The task: find the pressure at which the band gap of TiSnPb2O6 (Pmm2) comes to 2.359 eV, within 0.020 eV. The runs use PW91 in ABINIT. All structures come from an earlier relaxation with PBEsol. The choice of settings is fixed. Calculations can be done at 0, 2, 4, 6 and 8 GPa, and at no other values.

The first run, at 0 GPa, gives 2.142 eV. Because the first run sat at the end of the range and came out too low, only one side can be searched. 2 GPa is tried next. It yields 2.262 eV. The linear estimate from the last two runs is 3.6 GPa. Nearest to that is 4 GPa, which gives 2.367 eV. The result matches 2.359 eV within the tolerance. We stop here.